I search for the pressure at which the lattice parameter c of GaBP2 (P-4m2) comes to 5.1481 Å, accepting a deviation of 0.0030 Å. Each run is a PBE calculation in ABINIT. For the calculations, I am limited to 0, 1.5, 3 and 4.5 GPa.

My first calculation is at 0 GPa, and the result is 5.1882 Å.

So far the value is too high. From physics, pressure usually shortens the lattice parameters. I therefore continue with 3 GPa, and the result is 5.1495 Å. With this I have met the target of 5.1481 Å after two runs.